For Li2O (antifluorite) I look for the biaxial strain in the (111) plane that brings the maximum zone-centre phonon frequency without LO shift to 582.3 cm⁻¹, give or take 2.0 cm⁻¹, using PBE+D3(BJ) in Quantum ESPRESSO. My calculations are restricted to -2, -1, 0, +1 and +2 %, so the answer has to come from those runs.

At 0 % the first run gives 559.4 cm⁻¹. Too low. With a single run I cannot tell the direction, so I make a second run at -2 %, which gives 581.1 cm⁻¹. That is within the tolerance, so I stop here after two runs.